The density of states near the Fermi level of films that contain titanium: locating a target value

Which of the 11 films that contain titanium has a density of states near the Fermi level of 0.43 states/eV per atom? A result within 0.03 states/eV per atom is accepted, and the density of states near the Fermi level is obtained for each candidate separately from PBEsol calculations in Quantum ESPRESSO. The table below lists the mean nearest-neighbour distance of the candidates, taken from earlier calculations.

| candidate | crystal structure | film | mean nearest-neighbour distance (Å) |
|---|---|---|---|
| TiNbO4(010) | Pnc2 | 7.0 Å | 1.8613 |
| TiW(100) | Cmmm | 4.7 Å | 2.6064 |
| TiGe2(100) | Fddd | 6.3 Å | 2.5401 |
| TiSi2(001) | Cmcm | 8.9 Å | 2.4632 |
| ZrTiS2(110) | P4mm | 4.9 Å | 2.4690 |
| HfTiN2(110) | P4/mmm | 4.4 Å | 2.1033 |
| TiNb3Al2Ru6(10-10) | P-3m1 | 7.5 Å | 2.5363 |
| ZrTi2N3(010) | Immm | 8.7 Å | 2.0802 |
| Ti2Ga(10-10) | P6_3/mmc | 3.9 Å | 2.5849 |
| Zr2Ti3N5(001) | C2/m | 14.6 Å | 2.0734 |
| TiMoSi2(010) | P2_1/m | 8.0 Å | 2.4589 |

For films that contain titanium, earlier results indicate that the density of states near the Fermi level is mostly higher where the mean nearest-neighbour distance is larger. This trend is used in choosing the next candidate. TiMoSi2(010) is calculated first. The result is 0.81 states/eV per atom. A value above the target calls for a crystal with a smaller mean nearest-neighbour distance. The choice falls on HfTiN2(110) (2.1033 Å), which yields 0.53 states/eV per atom. As the result is too high, Zr2Ti3N5(001) is taken next, its mean nearest-neighbour distance of 2.0734 Å being smaller. The calculation gives 0.45 states/eV per atom. The search is concluded here, as this crystal gives the required value.